Finding the strain along [010] under uniaxial stress that gives Hf2TiNbO8 (P2) a chosen volume per atom

This page records a search for the strain along [010] under uniaxial stress at which the volume per atom of Hf2TiNbO8 (P2) comes to 13.434 Å³, with a tolerance of 0.004 Å³. All runs use MACE-MPA-0 in MACE 0.3.16. We can run calculations at -1.5, -0.75, 0, +0.75 and +1.5 % and at no other settings.

We start at 0 %, which gives 13.478 Å³.

The value so far is too high. Since stretching a crystal usually gives it more volume, the next run moves to -1.5 %, which gives 13.435 Å³.

This meets the target of 13.434 Å³ within the tolerance, so no further runs are needed.